A search was made for the biaxial strain in the (11-20) plane at which the mean nearest-neighbour distance of Sr2LaRuO6 (R-3) equals 2.1061 Å to within 0.0020 Å, using MACE-MPA-0 as implemented in MACE. Calculations are available only at -3, -1.5, 0, +1.5 and +3 %, so the search is confined to these settings.

The first calculation, at 0 %, gives 2.1373 Å.

It is known that stretching a crystal usually moves its atoms apart. As the result so far was too high, the search continued with −1.5 %, yielding 2.1209 Å.

From the last two runs, a linear estimate puts the target at roughly −2.9 %. The closest setting that can be used is −3 %, where the value is 2.1059 Å.

This is close enough to the target of 2.1061 Å, and the search ended after three runs.

In the table below, the runs described above appear in the sequence in which they were performed.

```
strain (%)  mean nearest-neighbour distance (Å)
0                                        2.1373
−1.5                                     2.1209
−3                                       2.1059
```